**Locating a target minimum direct gap for SiGe (Pnma) by varying the thickness of a hydrogen-capped film with (100) faces**

At what thickness of a hydrogen-capped film with (100) faces does the minimum direct gap of SiGe (Pnma) come to 0.914 eV, within a tolerance of 0.010 eV? This is settled by calculations at the r2SCAN level in GPAW. Before these calculations, the structures were relaxed using PBE. Calculations are, however, available only at 9.8, 13.1, 16.3 and 19.6 Å, so the answer must be drawn from these settings alone.

A first calculation at 16.3 Å produces 0.711 eV. The result lies below the target, but one run cannot indicate the direction to move. A second run at 9.8 Å gives 0.914 eV. As this is within the tolerance of the target, the search is complete, having required two runs in all.